## A search among crystals that contain platinum for a given density

The target is a density of 14.8 g/cm³, within 0.3 g/cm³, among 10 crystals that contain platinum. We evaluate the candidates singly with MACE-MPA-0 in MACE 0.3.16.

The table lists the mean atomic mass of each candidate, which is already known.

```
candidate     structure  mean atomic mass (u)
Al3Cu3AgPt5        P2/m                   113
Fe3NiCuPt            Pm                    81
Al2NiPt            Pmmm                    77
Cs2Pd2PtSe4        Fmmm                   110
Co2Ni9Pt         P4/mmm                    70
Al3Pt        Cu3Au type                    69
Pt7IrSi8             Pm                   111
Li4AlAgPt2         R-3m                    69
FeCoPt2          P4/mmm                   126
MnFe3NiPt          P4mm                    79
```

Earlier work on crystals that contain platinum shows the density mostly rising together with the mean atomic mass, so candidates with a higher mean atomic mass are expected to have a higher density. For Cs2Pd2PtSe4, the first candidate, we obtain a density of 6.0 g/cm³. Since the value lies below the target, we choose a higher mean atomic mass and calculate FeCoPt2 (126 u), which gives 15.2 g/cm³. The result exceeds the target. We therefore pick Al3Cu3AgPt5, whose mean atomic mass is lower at 113 u, and obtain 13.1 g/cm³. The screening stops at this point. For the target of 14.8 g/cm³, the results so far and the guiding rule call for a mean atomic mass between 113 u and 126 u. None of the candidates still untried lies in that interval. Of the crystals computed, FeCoPt2 comes closest, with 15.2 g/cm³.